Our target is a mean nearest-neighbour distance of 2.7365 Å for TaAl3 (I4/mmm), with a tolerance of 0.0010 Å. The setting we vary is the strain along [001] under uniaxial stress, and each run uses PET-OMat-S in UPET. Only the settings -2, -1, 0, +1 and +2 % can be used for runs.

The search begins with a run at 0 %, which gives 2.7331 Å.

This is below the target, and one run does not show which way to go, so a second run is made at +2 %. It gives 2.7210 Å.

Fitting a straight line to the last two runs places the target at about −0.6 %. We take −1 %, the nearest available setting, which yields 2.7389 Å.

The search ends without a setting inside the tolerance. The target of 2.7365 Å falls between the results of −1 % and 0 %, two neighbouring settings, but neither lands close enough. The better of them is −1 %, at 2.7389 Å. Linear interpolation between the two results gives about −0.6 % for the target.